At what pressure does InBP2 (R3m) reach a mean nearest-neighbour distance of 2.1003 Å, within 0.0020 Å? I addressed this with a series of PBE+D3 calculations in CP2K 2026.2. Calculations can be carried out only at the following settings: 0, 1.5, 3, 4.5 and 6 GPa.

I began at 1.5 GPa and obtained 2.1189 Å.
Given that pressure usually brings the atoms closer together, and that the value so far was too high, the appropriate next setting was 4.5 GPa. At this setting I found 2.1010 Å.
The result agrees with the target within the tolerance, and the search was complete after two runs.